We wish to identify which of 13 films with (11-20) faces that contain chlorine comes within 0.1 eV of an electron affinity of 3.6 eV. Each candidate is calculated separately in GPAW 26.7.0 with HSE06@PBE. Before these calculations were made, the structures were relaxed with PBE. Earlier calculations have already given the band gap of every candidate. These values are collected in the following table.

| candidate | crystal structure | film | band gap (eV) |
|---|---|---|---|
| Ca2NCl(11-20) | P-3m1 | 5.4 Å | 1.3 |
| Mg2PCl(11-20) | P3m1 | 5.9 Å | 1.9 |
| CsNaCl2(11-20) | R-3m | 8.9 Å | 5.7 |
| LiYNCl(11-20) | R3m | 7.0 Å | 2.9 |
| KNaCl2(11-20) | R-3m | 4.3 Å | 5.8 |
| Ca2ClF3(11-20) | R3m | 7.8 Å | 6.5 |
| Ag2BrCl(11-20) | R-3m | 6.1 Å | 2.1 |
| Cs6IClO2(11-20) | P-6m2 | 8.1 Å | 2.8 |
| K2NaCl3(11-20) | P-3m1 | 6.5 Å | 5.4 |
| Sr2IBrCl2(11-20) | R3m | 7.2 Å | 4.7 |
| LiCl(11-20) | wurtzite | 13.7 Å | 7.1 |
| K3BrCl2(11-20) | P-6m2 | 4.5 Å | 5.7 |
| RbClO3(11-20) | R3m | 12.1 Å | 6.6 |

Earlier results for films with (11-20) faces that contain chlorine show that those with a larger band gap mostly have a smaller electron affinity. We use this trend to guide our choice. To begin with, we calculate K3BrCl2(11-20) and find an electron affinity of 1.6 eV. The result falls short of the target. Following the rule of thumb, we move to a smaller band gap and calculate Mg2PCl(11-20), whose band gap is 1.9 eV. The result is 3.5 eV. With this result we have found the crystal we were looking for, and no further candidates need to be examined.